FeNiB2 (Amm2): vary strain along [010] under uniaxial stress until the uniaxial stress is -5.44 GPa (tolerance 0.50 GPa). Calculated with LDA using VASP 6.6.1. Runs are available only at -2.4, -1.2, +1.2 and +2.4 %.

Initial setting +2.4 %, result 5.33 GPa. Value so far is too high. Since more stretching needs more tensile stress, the next setting is +1.2 %, which gives 2.75 GPa. From a linear fit to the last two runs, target near -2.6 %. Closest setting -2.4 % gives -5.45 GPa. That meets the tolerance. No further runs needed.

Run list, in order of execution:

```json
[
  {"strain (%)": 2.4, "uniaxial stress (GPa)": 5.33},
  {"strain (%)": 1.2, "uniaxial stress (GPa)": 2.75},
  {"strain (%)": -2.4, "uniaxial stress (GPa)": -5.45}
]
```